NbRu (P4/mmm): pressure needed for a given mean nearest-neighbour distance

NbRu (P4/mmm), mean nearest-neighbour distance. Want 2.7645 Å, within 0.0020 Å. Will scan pressure. PBE calculations in CP2K 2026.2. The available settings are 0, 3, 6 and 12 GPa. Nothing in between can be run.

Started at 6 GPa. Result: 2.7422 Å.

3 GPa is next, because pressure usually brings the atoms closer together and the value so far is too low. It gives 2.7532 Å.

From a straight line through the last two results: about -0.1 GPa. Nearest setting, 0 GPa, gives 2.7647 Å.

The result is within the tolerance. The search is finished after three runs.